Which pressure gives Sr2ZrTiO6 (P4/mmm) the mean nearest-neighbour distance we want?

We want to know at which pressure the mean nearest-neighbour distance of Sr2ZrTiO6 (P4/mmm) comes to 2.1342 Å, allowing 0.0010 Å either way. Rigid-ion Morse calculations in LAMMPS 22 Jul 2025 will tell us. The settings you can choose from are 0, 1.5, 3 and 6 GPa, and nothing in between can be run.

At 0 GPa, the first calculation gives 2.1473 Å. The current value is too high. We know that pressure usually brings the atoms closer together. That points to 1.5 GPa as the next setting, and it gives 2.1408 Å.

From a straight line through the last two points, the target should lie near 3.0 GPa. The closest setting we can use is 3 GPa, and there the result is 2.1346 Å. That meets the target of 2.1342 Å within the tolerance, and the search ends.

All runs so far are summarised below, listed in the order in which they were made.

| pressure (GPa) | mean nearest-neighbour distance (Å) |
|---|---|
| 0 | 2.1473 |
| 1.5 | 2.1408 |
| 3 | 2.1346 |